## Biaxial strain in the (0001) plane and the band gap of HfSiC2 (P6_3mc)

Target: a band gap of 1.022 eV (within 0.005 eV) for HfSiC2 (P6_3mc). The biaxial strain in the (0001) plane is varied and each setting is calculated with PBEsol in Quantum ESPRESSO. The crystal structures were relaxed beforehand with PBE. The answer is limited to the computed settings, which are -0.8, 0, +0.8 and +1.6 %.

At +1.6 %, the starting point, the result is 1.059 eV. Because the first run, at the end of the range, gave too high a value, all remaining candidates lie on one side. The next is 0 %, with a result of 0.989 eV. A linear estimate through the last two points gives about +0.75 %, so the next run is at +0.8 %. It yields 1.023 eV. This value is close enough to 1.022 eV, so no further runs are needed. Total: three runs.